Of 10 crystals of 5 elements, we looked for one with an elastic constant C11 of 500 GPa to within 8 GPa, calculating the elastic constant C11 with PET-OMat-S in UPET for one candidate at a time.

Values of volume per atom for all candidates were already available from earlier calculations:

```
candidate,structure,volume per atom (Å³)
Al3Ga4BAs4N4,P3m1,16.1
BaSrHf2Pd4Bi4,R3m,27.2
Cu4Se3C4SN4,R3m,19.5
MgMn6AlGa2As3,P-6m2,14.3
HfTiTa2Nb2C6,P3m1,11.3
ZrHfSiGeS2,P-4m2,17.3
Sn2Pb2TeSe2S,P4/mmm,29.7
AlGa2InAs2N2,P3m1,18.3
MgCd4Hg3Se4S4,P3m1,27.9
Cs2CdPbBr2Cl4,P4/mmm,35.7
```

We relied on a trend seen earlier for crystals of 5 elements, where those with a larger volume per atom mostly had a lower elastic constant C11.

The elastic constant C11 of ZrHfSiGeS2, the first candidate, was 232 GPa. The value fell short of the target, so we moved to a smaller volume per atom and took HfTiTa2Nb2C6 (11.3 Å³), which gave 506 GPa. This was the crystal being looked for, and the search ended there.